Among 10 crystals of space group Imm2, a crystal with a maximum atomic spin moment of 2.7 μB within 0.1 μB is sought. The maximum atomic spin moment is calculated for one candidate at a time, with PBE in VASP. The calculations were performed on structures relaxed in advance with PBEsol.

For each candidate, the density of states near the Fermi level has been obtained in earlier calculations. The values are as follows.

| candidate | DOS within 0.2 eV of the Fermi level (states/eV per atom) |
|---|---|
| CoNiPt | 0.939 |
| CoNiCu2 | 0.985 |
| KYCrO3 | 0.408 |
| CrCd2Ge2 | 0.383 |
| CrHg2Ge2 | 0.349 |
| CoNiCu | 1.192 |
| KCrBiO3 | 0.261 |
| Zn2CrGe2 | 0.331 |
| FeCoNi | 1.107 |
| Co3Pd | 0.914 |

Among crystals of space group Imm2, a higher density of states near the Fermi level has mostly gone with a smaller maximum atomic spin moment in earlier results. The choice of candidate is guided by this.

A value of 1.7 μB is calculated for the first candidate, Co3Pd. With the result too low, KYCrO3 is calculated next, as its density of states near the Fermi level of 0.408 states/eV per atom is lower. The value obtained is 2.7 μB. The crystal sought is thereby found, and no further candidates are examined.